## Finding the thickness of a film with (100) faces that gives TiO2 (P4_2/mnm) a target ionisation energy

We want the ionisation energy of TiO2 (P4_2/mnm) to come to 8.03 eV, give or take 0.02 eV, and we look for the thickness of a film with (100) faces that does this. Each run is a PBEsol calculation in GPAW. Only 4.6, 6.9, 9.2 and 11.5 Å can be chosen as settings for a run.

We begin with 6.9 Å, which gives 7.82 eV. We are below the target and need a second point to find the direction. At 4.6 Å the result is 8.02 eV. That is within the tolerance, and the search ends here.